Which pressure gives Ti8CN3 (P2/m) a lattice parameter b of 3.028 Å, to within 0.002 Å? This is determined by calculations with PET-OMat-S in UPET. Calculations are limited to 0, 3, 6, 9 and 12 GPa.

At 0 GPa, the result is 3.062 Å. The result so far is too high, and pressure usually shortens the lattice parameters. This points to 6 GPa. Result: 3.033 Å.

The change was in the right direction but too small. A run further on, at 12 GPa, yields 3.009 Å. The target is bracketed by 6 GPa and 12 GPa. Running at 9 GPa, in between, gives 3.021 Å. 6 GPa and 9 GPa are adjacent and their results straddle 3.028 Å. Neither is close enough. 6 GPa gives the smaller deviation, with 3.033 Å. On a straight line, 3.028 Å would be reached at about 7.2 GPa.